This search aims to find which of 11 films that contain molybdenum reaches a surface energy of 3.0 J/m², to within 0.1 J/m². The calculations use LDA in VASP 6.6.1, one crystal after another. For every candidate, the mean nearest-neighbour distance is known from previous calculations, as the following table shows.

| candidate | crystal structure | film | mean nearest-neighbour distance (Å) |
|---|---|---|---|
| PtMo(001) | Pmma | 14.7 Å | 2.69 |
| TiMoN2(10-10) | P-3m1 | 9.7 Å | 2.07 |
| MoP(11-20) | WC type | 9.6 Å | 2.40 |
| Li3AlMo2O6(100) | C2/m | 9.0 Å | 1.92 |
| ZrMoCN(11-20) | P3m1 | 7.5 Å | 2.09 |
| TaMo4(010) | Fmmm | 4.5 Å | 2.54 |
| NbWMo(010) | Fmm2 | 11.2 Å | 2.69 |
| IrMo(11-20) | WC type | 6.8 Å | 2.60 |
| ZrMo2N3(10-10) | P6_322 | 8.7 Å | 2.10 |
| MoN(10-10) | NiAs type | 5.0 Å | 2.06 |
| TiZnMoO6(010) | Cm | 3.7 Å | 1.79 |

Among films that contain molybdenum, the mean nearest-neighbour distance and the surface energy tend to rise together in earlier results, so a larger mean nearest-neighbour distance points to a higher surface energy. This helps decide where to look. To start with, IrMo(11-20) is calculated and gives 3.6 J/m². Being too high, the result points towards a smaller mean nearest-neighbour distance, so MoP(11-20) is tried next. Its mean nearest-neighbour distance is 2.40 Å, and it yields 2.8 J/m². Drawing a straight line through the two latest results suggests a mean nearest-neighbour distance of roughly 2.45 Å. The nearest remaining candidate is TaMo4(010), at 2.54 Å, which yields 3.0 J/m². This result is close enough to the target of 3.0 J/m², which makes this crystal the one sought.